The task is to find the biaxial strain in the (0001) plane at which the in-plane stress of NaNdS2 (R-3m) reaches −0.5 GPa, to within 0.1 GPa. Calculations with PBE in the unnamed code are used to answer it. Only the settings -1, -0.5, +0.5 and +1 % are available for calculation.

The initial run was made at +0.5 % and gave 0.5 GPa. It is known that more stretching needs more tensile stress. As the present value is too high, the next run uses −0.5 %, which returns −0.5 GPa. The search is complete after two runs: −0.5 %, with a value of −0.5 GPa.